## Matching a prescribed net spin moment per atom within a set of crystals of space group Imma

The question here is which of 11 crystals of space group Imma has a net spin moment per atom of 1.19 μB, within 0.03 μB. The net spin moment per atom is calculated for one candidate at a time with r2SCAN in the unnamed plane-wave code.

For each candidate, the volume per atom is already known from earlier calculations and is given in the following table.

```
candidate  volume per atom (Å³)
SrRuO3                    12.14
BaHfV2O7                  12.16
NbCoCu                    13.33
TbAl4                     18.71
Na2AlNiF7                 11.69
Co2PtO4                   11.07
RuPbO3                    12.37
BaHfCr2O7                 11.93
Co2RuO4                   10.00
TiAlCu                    14.47
LiCo2O4                    9.08
```

Within crystals of space group Imma, earlier results show that the net spin moment per atom is mostly larger where the volume per atom is larger. This tendency guides the selection.

The first candidate is Na2AlNiF7, with a net spin moment per atom of 0.18 μB. The result is too low, so the next candidate should have a larger volume per atom: TbAl4, at 18.71 Å³, which gives 1.19 μB. With this result inside the tolerance, the search among crystals ends after two runs.